The aim is to identify which of 8 crystals of space group R-3m that contain palladium has a lattice parameter a of 2.576 Å, within 0.005 Å. The lattice parameter a is calculated for one candidate at a time with MEAM in LAMMPS.

The candidates and their previously known mean atomic masses are as follows.

| candidate | mean atomic mass (u) |
|---|---|
| Co3Pd | 70.80 |
| TiPd | 77.14 |
| Ni3Pd4 | 85.97 |
| Pd | 106.42 |
| CoPd | 82.68 |
| Co3Pd2 | 77.93 |
| FePd | 81.13 |
| Ni4Pd | 68.24 |

For crystals of space group R-3m that contain palladium, earlier results indicate that the lattice parameter a is mostly larger where the mean atomic mass is higher. The candidates are chosen on this basis. A first calculation for Ni3Pd4 gave a lattice parameter a of 2.678 Å. Since the value was above the target, Co3Pd was tried next, with a lower mean atomic mass of 70.80 u. The result was 2.610 Å. As the last result is too high, Ni4Pd, with a lower mean atomic mass (68.24 u), was calculated next and gave 2.578 Å. With this result inside the tolerance, the search among the crystals was concluded after three runs.